Here I determine the pressure at which HfI2F2 (Cmmm) reaches a mean nearest-neighbour distance of 2.296 Å, within 0.001 Å, by calculation with PET-OMAD-S+D3(BJ) in UPET. I can only carry out calculations at 0, 0.5, 1 and 1.5 GPa and at no other setting.

At 0.5 GPa I obtain 2.305 Å.

1 GPa is the next setting I try, because the value is too high and pressure usually brings the atoms closer together. It yields 2.300 Å.

A linear estimate from the last two runs puts the target at about 1.40 GPa. I use the nearest setting, 1.5 GPa, and obtain 2.296 Å.

I am now within the tolerance of the target and stop after three runs.

The table below lists every run I made, in the order I made them.

```
pressure (GPa)  mean nearest-neighbour distance (Å)
0.5                                           2.305
1                                             2.300
1.5                                           2.296
```